What pressure gives SiGe2C (P3m1) a lattice parameter a of 3.0106 Å, within 0.0008 Å? rev-vdW-DF2 calculations in VASP provide the answer. Calculations are available only at 0, 0.5, 1 and 1.5 GPa.

Starting at 0 GPa, the value is 3.0262 Å.

So far the result is too high, and pressure usually shortens the lattice parameters. The search therefore continues with 0.5 GPa, giving 3.0208 Å.

By a straight line through the last two points the target lies at about 1.44 GPa. The run at 1.5 GPa, nearest to it, gives 3.0105 Å.

This meets the target of 3.0106 Å within the tolerance after three runs.

The following table gives every run in the sequence in which it was carried out.

```
pressure (GPa)   a (Å)
0               3.0262
0.5             3.0208
1.5             3.0105
```